### CdHgTeS (Pmm2): finding the biaxial strain in the (001) plane for a given strain normal to the plane

Search for the biaxial strain in the (001) plane that brings the strain normal to the plane of CdHgTeS (Pmm2) to 1.4 %, within 0.1 %. The values are calculated with PBE in CP2K 2026.2. The set of possible settings is fixed. It consists of -1, -0.5, +0.5 and +1 %.

At +1 %, the first run gives -1.5 %.

Because a crystal that is stretched in a plane usually gets thinner across it and the current value is too low, the next setting to try is +0.5 %. This yields -0.7 %.

By a linear estimate the target lies near -0.81 %. The nearest setting available is -1 %. Result: 1.4 %.

The target was 1.4 %. This result is within the tolerance, so the search ends.

The following table gives each run in the order it was made.

```
strain (%),normal strain (%)
1,-1.5
0.5,-0.7
-1,1.4
```